Among 15 crystals that contain aluminium, I searched for one whose Young's modulus equals 193.54 GPa to within 7.00 GPa, using PET-OMAD-S calculations in UPET 0.3.1, one candidate at a time.

Each candidate's formation energy was already available from earlier calculations. I list them here.

| candidate | structure | formation energy (eV/atom) |
|---|---|---|
| HfTaAlC | P-3m1 | -0.65 |
| Al2Ga2InSb5 | R3m | -0.10 |
| AlIn5P6 | P-4m2 | -0.26 |
| AlGaInN3 | P3m1 | -0.62 |
| Al5Cu | Pmmm | -0.02 |
| TiAl2 | Cmcm | -0.36 |
| Al2InAuP4 | Pmm2 | -0.21 |
| AlCu3 | Cu3Au type | -0.19 |
| Sc2Al3In3N8 | Cmm2 | -0.93 |
| Y3Al3In2N8 | Cm | -0.99 |
| InAlN2 | I-42d | -0.73 |
| Al4SbAs2P | P-42m | -0.35 |
| Sc5AlN6 | P31m | -1.83 |
| AlN | R3m | -1.48 |
| Ba3Al3SiGe2H3 | R3 | -0.53 |

For crystals that contain aluminium, earlier calculations show that the Young's modulus mostly falls as the formation energy rises: a higher formation energy usually comes with a lower Young's modulus. This guided my choice. Starting with Al5Cu, I obtain 81.78 GPa. The value is below the target. Moving to a lower formation energy, I calculated InAlN2, whose formation energy is -0.73 eV/atom, and found 192.37 GPa. That is within the tolerance of the target, and I stopped the search at this crystal.